Exercise: which of 9 films that contain indium has an electron affinity of 3.76 eV, within 0.05 eV? The electron affinity is calculated with PBEsol+D3 in SIESTA, one candidate at a time. All structures were first relaxed. This was done with PBE.

Earlier calculations give the band gap of each candidate. They are listed below.

| candidate | crystal structure | film | band gap (eV) |
|---|---|---|---|
| InP(110) | zinc blende | 4.2 Å | 1.9 |
| InAlN2(11-20) | R3m | 6.7 Å | 1.0 |
| Al2InSb3(11-20) | P3m1 | 6.7 Å | 0.2 |
| AlIn2As2P(11-20) | P3m1 | 4.2 Å | 1.8 |
| AlInAsP(11-20) | R3m | 6.2 Å | 0.5 |
| InN(11-20) | wurtzite | 7.2 Å | 0.6 |
| AlIn2P3(11-20) | P3m1 | 4.1 Å | 2.0 |
| Ga2InP3(110) | Cmc2_1 | 11.7 Å | 1.5 |
| InCuO2(11-20) | P6_3/mmc | 8.4 Å | 0.2 |

What do earlier results tell us? For films that contain indium, the electron affinity is mostly smaller when the band gap is larger. We pick candidates with this in mind.

The first candidate is AlIn2P3(11-20). Its electron affinity comes out as 3.59 eV. The value falls short of the target. Next is AlIn2As2P(11-20), with a smaller band gap, namely 1.8 eV. The calculation gives 3.54 eV. The value for AlIn2As2P(11-20) went away from the target. The band gap is clearly not the only factor. The search continues. We are too low. A crystal with a smaller band gap should help. Ga2InP3(110) has 1.5 eV and gives 3.79 eV. So this is the crystal we wanted. The search took three runs.